Screening crystals of three elements by transverse speed of sound

Target: transverse speed of sound of 3.439 km/s ± 0.090 km/s among 12 crystals of three elements. Candidates are calculated one by one with PET-OMat-S in UPET 0.3.1.

From earlier calculations, the mean nearest-neighbour distance of each candidate is known:

```
candidate              mean nearest-neighbour distance (Å)
Ge3SnTe4 (R-3m)                                       3.03
NbCo6Mo (P4/mmm)                                      2.53
GaSnTe2 (P4/mmm)                                      3.09
NaLi2P (Heusler)                                      2.70
Ga2IrRu (P4/mmm)                                      2.62
MnFe2Ge (Heusler)                                     2.46
BaCrSb2 (I4/mmm)                                      3.07
Zr3Hf2C5 (R-3m)                                       2.34
MgSnO3 (R-3)                                          2.06
ZrWC2 (P4/mmm)                                        2.24
CeCuBi (half-Heusler)                                 2.93
CoNi4Pd5 (P-6m2)                                      2.63
```

Among crystals of three elements, a larger mean nearest-neighbour distance has mostly gone with a lower transverse speed of sound in earlier results. The search uses this to pick candidates.

1. Run 1, Zr3Hf2C5: 4.251 km/s.
2. Too high, so a crystal with a larger mean nearest-neighbour distance is next: CoNi4Pd5 (mean nearest-neighbour distance 2.63 Å). It gives 2.374 km/s.
3. A straight line through the last two results puts the target at a mean nearest-neighbour distance of about 2.47 Å. Nearest remaining: MnFe2Ge (2.46 Å), which gives 3.413 km/s.

The result is close enough to 3.439 km/s, and the search ends with this crystal.